**Finding the biaxial strain in its plane at which ZrHfS4 (single layer) reaches a target band gap**

At which biaxial strain in its plane does ZrHfS4 (single layer) attain a band gap of 1.83 eV within 0.03 eV? I address this question with r2SCAN in VASP. Calculations were feasible at 0, +1.5, +3 and +6 % and at no other setting.

A first calculation at 0 % results in 1.58 eV.
My first result, obtained at one limit of the settings, was below the target. With only one direction left to explore, I ran +1.5 % next and obtained 1.74 eV.
Following a straight line through the last two runs, the target should lie near +2.3 %. The nearest available setting, +3 %, gives 1.89 eV.
Neither +1.5 % nor +3 % reaches 1.83 eV within the tolerance, although these neighbouring settings enclose it. I therefore report +3 %, whose result of 1.89 eV is the closest. From a linear interpolation between the two results, the target would be met at about +2.4 %.